# Setting the density of HfTiPb2O6 (P4/mmm) by pressure

For HfTiPb2O6 (P4/mmm), I searched for the pressure that gives a density of 10.300 g/cm³, within 0.040 g/cm³. The runs used PBEsol in VASP. I can only run it at 0, 5, 10, 15 and 20 GPa.

The first run, at 0 GPa, gives 9.410 g/cm³. The current value is too low. The relevant fact here is that pressure raises the density. Following it, the next setting is 10 GPa. That run gives 9.882 g/cm³. A linear estimate through the last two runs points to about 18.9 GPa. 20 GPa is the nearest setting available, and it gives 10.291 g/cm³. This one is within the tolerance. The search is finished.

This table gives each run in the order I made it.

\begin{tabular}{lr}
\hline
pressure (GPa) & density (g/cm³) \\
\hline
0 & 9.410 \\
10 & 9.882 \\
20 & 10.291 \\
\hline
\end{tabular}